This search targets a band gap of 10.06 eV (within 0.01 eV) for SrCaF4 (R-3m), varying the biaxial strain in the (0001) plane. All runs use G0W0@PBE in VASP 6.6.1. The crystal structures were relaxed beforehand with PBEsol. Runs can be performed at -1.5, 0, +1.5 and +3 %, but not at any intermediate setting.

We start at 0 %, which gives 10.26 eV.

That is above the target. A second run, at +1.5 %, gives 10.16 eV and shows the direction.

A straight line through the last two runs reaches the target at about +3.0 %. The nearest available setting, +3 %, gives 10.06 eV.

This is within the tolerance, so the search ends here after three runs.